Search over 10 films with (110) faces that contain oxygen. Target ionisation energy: 6.5 eV within 0.1 eV. Each candidate is a separate PBE calculation in GPAW. Before these calculations, the geometries were relaxed with PBEsol.

Table of band gaps, one per candidate, from earlier calculations:

```
candidate       crystal structure                    film  band gap (eV)
CaSO4(110)                  F-43m                   6.0 Å            5.1
SiO2(110)                  rutile                  14.8 Å            3.8
TiO2(110)                P4_2/mnm                  13.0 Å            2.1
Li2GeO3(110)               Cmc2_1                   4.8 Å            3.5
Mg2ZnSnO4(110)                  –  8 Å, Sn at the surface            1.9
ZrTiO4(110)                Pmc2_1                  10.7 Å            3.1
Ta2O5(110)                   Cmmm                  11.1 Å            2.4
Si4SbN3O2(110)                  –  9 Å, Sb at the surface            0.7
SnO2(110)                I4_1/amd                   7.1 Å            1.6
ZrHfO4(110)                I4_1/a                   7.1 Å            3.5
```

Earlier results for films with (110) faces that contain oxygen show a trend. Those with a larger band gap mostly have a higher ionisation energy. This guides the choice of the next candidate.

The first candidate is Si4SbN3O2(110). Its ionisation energy comes out as 4.9 eV.

The value is too low, so the search moves to a larger band gap. Ta2O5(110) has 2.4 eV, and its result is 6.5 eV.

This is the crystal the search was for. The search ends.